**A search of indium-doped crystals for a specified substitution energy**

The task was to identify which of 13 indium-doped crystals has a substitution energy of 5.16 eV within 0.20 eV. The substitution energy was computed successively for individual candidates with SevenNet-0 in SevenNet 0.13.0. For each candidate, the distance to the site's neighbours is already available from earlier calculations and is given in the table below.

```json
[
  {"candidate": "RhSn2", "crystal structure": "I4/mcm", "defect": "In-doped, cell of 24 atoms", "mean distance to neighbours (Å)": 3.2580},
  {"candidate": "Mg2Al3GaO8", "crystal structure": "C2/m", "defect": "In-doped, cell of 28 atoms", "mean distance to neighbours (Å)": 2.1641},
  {"candidate": "SiGe5", "crystal structure": "Imm2", "defect": "In-doped, +1% biaxial strain in the (001) plane, cell of 30 atoms", "mean distance to neighbours (Å)": 2.6019},
  {"candidate": "TiRuO4", "crystal structure": "Cmmm", "defect": "In-doped, cell of 24 atoms", "mean distance to neighbours (Å)": 2.1467},
  {"candidate": "Mg2SiGeO6", "crystal structure": "R3", "defect": "In-doped, cell of 40 atoms", "mean distance to neighbours (Å)": 2.1408},
  {"candidate": "Al3Ga4As5P2", "crystal structure": "R3m", "defect": "In-doped, cell of 42 atoms", "mean distance to neighbours (Å)": 2.6110},
  {"candidate": "AlGa2As3", "crystal structure": "Imm2", "defect": "In-doped, cell of 30 atoms", "mean distance to neighbours (Å)": 2.6328},
  {"candidate": "WN", "crystal structure": "P6_3/mmc", "defect": "In-doped, cell of 32 atoms", "mean distance to neighbours (Å)": 2.3265},
  {"candidate": "Si2Sn", "crystal structure": "I-4m2", "defect": "In-doped, cell of 30 atoms", "mean distance to neighbours (Å)": 2.5898},
  {"candidate": "MgZn2CdS4", "crystal structure": "R3m", "defect": "In-doped, cell of 32 atoms", "mean distance to neighbours (Å)": 2.5247},
  {"candidate": "Li5Tl2", "crystal structure": "R-3m", "defect": "In-doped, cell of 28 atoms", "mean distance to neighbours (Å)": 3.0621},
  {"candidate": "LaScPd6", "crystal structure": "P4/mmm", "defect": "In-doped, cell of 32 atoms", "mean distance to neighbours (Å)": 2.8977},
  {"candidate": "Cd2HgTe3", "crystal structure": "Pm", "defect": "In-doped, cell of 24 atoms", "mean distance to neighbours (Å)": 2.8974}
]
```

The choice of candidates was guided by earlier results for indium-doped crystals, in which a larger distance to the site's neighbours mostly goes with a lower substitution energy. We began with In-doped MgZn2CdS4, for which the substitution energy is 0.41 eV. To raise the result, we selected a crystal with a smaller distance to the site's neighbours: In-doped Mg2SiGeO6, at 2.1408 Å. Its calculation yields 5.20 eV. This crystal thus satisfies the target of 5.16 eV within the tolerance and is the one sought.